**Finding a crystal with the right density among crystals that contain aluminium**

Which of these 14 crystals that contain aluminium has a density of 5.2 g/cm³, give or take 0.1 g/cm³? We go through them one by one, computing the density with SCAN+rVV10 in VASP 6.6.1.

The table below gives the mean atomic mass, which we already have for each candidate.

| candidate | mean atomic mass (u) |
|---|---|
| AlIn3As4 (P3m1) | 83.89 |
| LiAlO2 (I4_1/amd) | 16.48 |
| AlIn3Sb4 (P3m1) | 107.31 |
| AlGaO3 (Cmc2_1) | 28.94 |
| Al2GaInP4 (P3m1) | 45.30 |
| Al3CuP2S2 (P-4m2) | 33.82 |
| AlGa2InAs4 (Amm2) | 72.62 |
| Al2GaP3 (Imm2) | 36.10 |
| AlGaInP3 (P3m1) | 50.74 |
| Al3AsP2 (P-4m2) | 36.30 |
| AlSiCN (P3m1) | 20.27 |
| AlIn3P4 (P3m1) | 61.92 |
| Al2GaInN4 (P3m1) | 36.82 |
| AlBPN (Pmc2_1) | 20.69 |

So, going by earlier results for crystals that contain aluminium, a higher mean atomic mass mostly means a higher density, and that is how the candidate is chosen.

Our first pick is AlIn3Sb4. It comes out at 5.4 g/cm³. We're above the target, so we pick AlIn3As4, whose mean atomic mass of 83.89 u is lower. That gives 5.2 g/cm³. That matches the target of 5.2 g/cm³, so this is the crystal the search was after.